The question was at which strain along [100] under uniaxial stress the volume per atom of TaWSe3S (Pm) comes to 21.14 Å³, within 0.03 Å³. I answered it by calculations with r2SCAN+D3(BJ) in VASP. Runs are possible only at the following settings: -1.5, 0, +1.5 and +3 %.

The starting point was -1.5 %, where the result was 20.54 Å³. It is known that stretching a crystal usually gives it more volume. As the value was too low, the next run used 0 %, and the result was 20.73 Å³. The last two runs, joined by a straight line, suggest about +3.2 %. At +3 %, the nearest setting available, the result was 21.13 Å³. As this is within the tolerance, no further runs were needed. The search took three runs in total.